Which of 12 crystals of space group P3m1 has a density of 6.8 g/cm³, within 0.1 g/cm³? The density is calculated with rev-vdW-DF2 in VASP, one candidate at a time. The mean atomic mass of each candidate is already known and is listed below.

| candidate | mean atomic mass (u) |
|---|---|
| Si3Ge2SnC2 | 46.53 |
| Ti2TeSe3 | 76.71 |
| NbPtTe2Se2 | 116.85 |
| Ta2W2Se7S | 109.54 |
| HfMoTeSe3 | 106.49 |
| TaSnSe2S2 | 86.95 |
| GaBAsN | 42.37 |
| Si4Ge2PbC3 | 50.08 |
| VWMo2Te8 | 120.62 |
| VWTeSe3 | 99.88 |
| Zr2W2Te5Se3 | 118.75 |
| Cu2SnPbSe5 | 94.21 |

For crystals of space group P3m1, earlier results indicate that the density is mostly higher where the mean atomic mass is higher. This serves as a guide. The first candidate is Si3Ge2SnC2. Its density comes out as 4.8 g/cm³. Since the value is too low, the search moves to a higher mean atomic mass. Cu2SnPbSe5, with 94.21 u, gives 7.0 g/cm³. Joining the last two results by a straight line gives a mean atomic mass of about 89.88 u for the target. TaSnSe2S2, whose mean atomic mass is 86.95 u, is the nearest remaining choice and gives 6.4 g/cm³. No crystal was found. The mean atomic mass sought lies between 86.95 u and 94.21 u, according to the results obtained and the rule that directed the search. There is no untried candidate within these bounds. Of the crystals computed in three runs, Cu2SnPbSe5 came closest, with 7.0 g/cm³.